Out of 12 crystals of two elements, we look for a crystal whose density comes to 6.5 g/cm³, allowing 0.2 g/cm³. Its density is computed candidate by candidate with PBE in VASP. The mean atomic mass is already known for every candidate, and the table below lists it.

| candidate | structure | mean atomic mass (u) |
|---|---|---|
| In2S | Amm2 | 87 |
| SnC2 | P6_3/mmc | 48 |
| GaB5 | P6/mmm | 21 |
| GeSn | rock salt | 96 |
| Mg4Cd | P1 | 42 |
| SiC | P4_2/mnm | 20 |
| Be2Cl3 | P-3m1 | 25 |
| Na2P | I4/mmm | 26 |
| SrHg | CsCl type | 144 |
| InP | P4mm | 73 |
| Nd4S | Im-3m | 122 |
| Be2N | antifluorite | 11 |

Earlier results for crystals of two elements show that those with a higher mean atomic mass mostly have a higher density as well. This trend guides the choice of which candidate to try next.

For the first candidate, SrHg, the density is found to be 7.4 g/cm³.

Since the value lies above the target, we turn to a crystal with a lower mean atomic mass, namely Nd4S with 122 u, and obtain 6.4 g/cm³.

Because this result meets the target of 6.5 g/cm³ within the tolerance, this crystal is the one the search was after.